At which biaxial strain in the (0001) plane does the mean nearest-neighbour distance of Hf2SeS3 (P3m1) come to 2.59 Å? We accept results within 0.01 Å. The calculations use PBE+D3(BJ) in GPAW 26.7.0. The runs are limited to -3, -1.5, 0, +1.5 and +3 %.

The first result, at 0 %, is 2.56 Å. It is known that stretching a crystal usually moves its atoms apart. The current value is too low, so the next setting was +3 %. This run gave 2.59 Å. So the target of 2.59 Å is met within the tolerance. It took two runs.